At which biaxial strain in the (010) plane does the mean nearest-neighbour distance of ReWMo2S8 (Imm2) reach 2.406 Å, within 0.001 Å? This is answered with PBE+D3(BJ) calculations in VASP. The calculations are limited to 0, +0.8, +1.6 and +2.4 %, and no other settings are possible.

The first run, at +1.6 %, gives 2.402 Å.

The value so far is too low. Since stretching a crystal usually moves its atoms apart, the next setting should lie on the side that corrects this, so the next run uses +2.4 %. It gives 2.405 Å. With this, the target 2.406 Å is met within the tolerance. The search is complete.